At what strain along [001] under uniaxial stress does the transverse strain of PtSnP2Se6 (C2) come to 0.081 %, within a tolerance of 0.010 %? Calculations with rev-vdW-DF2 in VASP 6.6.1 are used to find out. Calculations for this entry are available only at -1, -0.5, +0.5 and +1 %.

Starting at +1 %, the calculation gives -0.139 %.

The value so far is too low, and since a crystal that is stretched in one direction usually shrinks across it, the next setting to try is +0.5 %, which gives -0.068 %.

A linear estimate from the last two results puts the target near -0.55 %, so the next run is at -0.5 %, the closest setting available, and gives 0.076 %.

With this the result falls inside the tolerance, so no further runs are needed.